## Which share of Si replaced by Pb gives Si3Ge4Sn (I-42m) the desired density

We ask at which share of Si replaced by Pb the density of Si3Ge4Sn (I-42m) reaches 6.408 g/cm³, within 0.100 g/cm³. PBEsol calculations in the unnamed code answer this. Calculations are available only at 0, 33.3, 66.7 and 100 %.

At 33.3 %, the result is 5.565 g/cm³. This is too low. One run does not show which way to go. A second run at 100 % gives 6.936 g/cm³. A straight line through the last two runs reaches the target at about 74 %. The nearest available setting is 66.7 %. It gives 6.353 g/cm³. The result lies within the tolerance. The search ends after three runs.